I wanted to know at which pressure the lattice parameter c of BaLa2TiO6 (R32) reaches 15.7350 Å, within 0.0600 Å. I answered this with calculations using PBE in GPAW. I can only run the calculation at the following settings: 0, 2, 4 and 8 GPa.

I started at 0 GPa, which gives 16.3811 Å. The current value is too high. From physics, pressure usually shortens the lattice parameters. The next setting is therefore 4 GPa, and there the value is 15.7680 Å. This is within the tolerance, so I ended the search here.